Finding the biaxial strain in the (11-20) plane at which SiC (R3m) reaches the wanted mean nearest-neighbour distance

At what biaxial strain in the (11-20) plane does the mean nearest-neighbour distance of SiC (R3m) come to 1.8569 Å, within 0.0040 Å? The runs below, done with PBEsol in Quantum ESPRESSO, answer this. I should say that runs are possible at -3, -1.5, 0, +1.5 and +3 % and at nothing in between.

The first setting tried was 0 %, and it gave 1.8850 Å. Up to now the value is too high. It is known that stretching a crystal usually moves its atoms apart. Following that, the search moves on to −1.5 %, where the result is 1.8651 Å. That is an improvement, but not yet enough, so the next setting was −3 %, further in the same direction. It gave 1.8462 Å. The closest result comes from −1.5 %, at 1.8651 Å, and it still lies outside the tolerance. The target of 1.8569 Å sits between the results for −3 % and −1.5 %, two neighbouring settings, and a straight line between those results would reach it at about −2.2 %.